Search over share of Zn replaced by Mg for a target Young's modulus of Zn2SnO4 (spinel)

Target: Young's modulus of Zn2SnO4 (spinel) equal to 173.08 GPa (tolerance 2.00 GPa). Varied: share of Zn replaced by Mg. Method: PBE, the unnamed code. The data set contains runs at 0, 25, 50, 75 and 100 % and at no other settings.

The first run, at 75 %, gives 161.07 GPa.

Below target, direction unknown. Next run at 50 %: 149.38 GPa.

Wrong direction. Next run at 100 %, on the opposite side: 173.15 GPa.

This value meets the target within the tolerance, and the search is finished after three runs.

Interpolating between the calculated points gives about 99.9 % for exactly 173.08 GPa.